For InCuO2 (R-3m), the share of In replaced by Sc giving a longitudinal speed of sound of 6.484 km/s, within 0.100 km/s, was sought. The runs used HSE06 in the unnamed code. Runs were available for 0, 33.3, 66.7 and 100 %, and only for these.

The first run, at 66.7 %, gave 6.255 km/s. A second run was made at 0 %, because the value was too low and one run did not show the direction. This run gave 5.509 km/s. A straight line through the last two runs reached the target at about 87 %. The nearest available setting was 100 %, which gave 6.845 km/s. For the target of 6.484 km/s, the search stopped at the neighbouring settings 66.7 % and 100 %, whose results lay on opposite sides of it and outside the tolerance. Of these, 66.7 % came closer, with 6.255 km/s. A straight-line estimate between the two gave about 80 %.